The task is to find the strain along [100] under uniaxial stress that brings the uniaxial stress of KHg2 (Imma) to 0.134 GPa. A deviation of up to 0.020 GPa is accepted. We use PBE in VASP 6.6.1. We can compute results at -2.4, -1.2, +1.2 and +2.4 %, and at no other setting.

The search begins at -1.2 %, with a result of -0.119 GPa. The value so far is too low. It is known that more stretching needs more tensile stress. The next run therefore used +1.2 % and gave 0.133 GPa. The result lies within the tolerance. No further runs are needed.